We look for the biaxial strain in the (001) plane that gives LaInO3 (Pnma) a density of 7.039 g/cm³, within 0.010 g/cm³. Each run is a PBEsol calculation in VASP 6.6.1. Only the settings -1.2, 0, +1.2 and +2.4 % can be used for the runs.

First we calculate at 0 %. This gives 7.192 g/cm³. The current value is too high. Because stretching a crystal usually lowers its density, the next setting is +2.4 %. This run gives 7.033 g/cm³. This is within the tolerance, so the search ends.